Search over biaxial strain in the (010) plane for a set minimum direct gap in Ba3B2As4 (P2_12_12_1)

Question: which biaxial strain in the (010) plane brings the minimum direct gap of Ba3B2As4 (P2_12_12_1) to 1.308 eV, within 0.020 eV? Method: PBE in CP2K. Before these calculations, each structure had been relaxed with PBEsol. Calculations can be run at -2, -1, 0, +1 and +2 % and at no other settings.

Starting at -2 % gives a value of 1.250 eV.

The first run sat at the edge of the available settings. It came out too low. Settings on only one side are left to try. The run with 0 % gives 1.402 eV.

The last two points, joined by a straight line, meet the target at about -1.2 %. The closest setting on offer is -1 %. There the value is 1.340 eV.

Between -2 % and -1 % there is no further setting. The target of 1.308 eV lies between their two results. Each misses it by more than the tolerance. The closer is -1 %, giving 1.340 eV. A linear estimate places the target near -1.4 %.

The table below lists every run in chronological order.

| strain (%) | minimum direct gap (eV) |
|---|---|
| -2 | 1.250 |
| 0 | 1.402 |
| -1 | 1.340 |